# Searching for a wanted shear modulus across crystals that contain phosphorus

The task is to pick, from 14 crystals that contain phosphorus, a crystal whose shear modulus is 38.9 GPa, give or take 1.0 GPa. Each candidate is calculated in turn with r2SCAN+rVV10, using VASP 6.6.1. For each candidate, the mean nearest-neighbour distance is already known from earlier calculations. The table that follows lists them.

```
candidate   structure  mean nearest-neighbour distance (Å)
AlGaBiP          Pmm2                               2.4880
Ga3P2N           P3m1                               2.1528
BP              P-6m2                               1.8469
In3As2P         I-4m2                               2.5973
AlGa2SbP2        P3m1                               2.4013
GaP             P-6m2                               2.2454
GaIn3P4         P-43m                               2.4444
Al2In2AsP3         Pm                               2.4291
InBSbP            R3m                               2.1936
Al3AsP2          P3m1                               2.3784
RuP2             Pnnm                               2.2692
In3AsP2          P3m1                               2.5613
Ga3AsP2          P3m1                               2.3669
B2PN            P-6m2                               1.6798
```

Earlier results for crystals that contain phosphorus show that those with a larger mean nearest-neighbour distance mostly have a lower shear modulus. We can use this to guide our choice among the candidates. First we take In3As2P, for which the shear modulus is 30.4 GPa. Too low, so next comes In3AsP2 with a smaller mean nearest-neighbour distance of 2.5613 Å, giving 32.4 GPa. Since the value is too low, a crystal with a smaller mean nearest-neighbour distance is chosen next. This is AlGaBiP, with 2.4880 Å, and it gives 35.4 GPa. From a straight line through the two most recent results, we aim for a mean nearest-neighbour distance of about 2.4025 Å. The nearest candidate left is AlGa2SbP2, at 2.4013 Å, and the calculation gives 45.3 GPa. A linear estimate from the last two results suggests a mean nearest-neighbour distance of about 2.4573 Å. Among the crystals still left, GaIn3P4 is nearest, at 2.4444 Å. Its result is 39.2 GPa. Because this result is within the tolerance, this crystal is the one we were looking for.